### Search over biaxial strain in the (010) plane for the target volume per atom of Zr2HfSnO8 (Amm2)

At what biaxial strain in the (010) plane does the volume per atom of Zr2HfSnO8 (Amm2) reach 11.72 Å³, within 0.01 Å³? Calculations with CHGNet 0.3.0 in the chgnet package were used to find out. Bear in mind that we can only look at -1, -0.5, 0, +0.5 and +1 %, since those are the settings for which runs can be done here.

The search begins at 0 %, which gives 11.68 Å³.
The value so far is too low. Since stretching a crystal usually gives it more volume, the next setting to try is +1 %, which gives 11.81 Å³.
A straight-line estimate through the last two runs lands at about +0.31 %. Since +0.5 % is the nearest available setting, that was run next, giving 11.74 Å³.
Here the available settings are simply too coarse. The target of 11.72 Å³ falls between neighbouring settings 0 % and +0.5 %, and neither result is within the tolerance. Interpolating in a straight line gives about +0.33 %. The closest actual result is 11.74 Å³, for +0.5 %.